Using the strain along [010] under uniaxial stress to bring the effective electron mass of Li2TaNbO6 (C2) to a chosen value

We used VASP with PBEsol to work out which strain along [010] under uniaxial stress gave Li2TaNbO6 (C2) an effective electron mass of 1.47 mₑ, allowing 0.03 mₑ either way. Only the settings -2, -1, 0, +1 and +2 % are admissible for the calculations.

We opened with a run at 0 %. It returned 1.68 mₑ. The value was above the target, but a single point did not show the direction, so we tried +1 % next and got 1.84 mₑ. The linear estimate from the last two runs put the target at about -1.3 %, so we went to -1 %, the nearest available setting. That gave 1.56 mₑ. We drew a straight line through the last two points, which hit the target near -1.6 %. We ran at -2 %, the closest setting we had, and got 1.47 mₑ. That landed within the tolerance, which ended the search.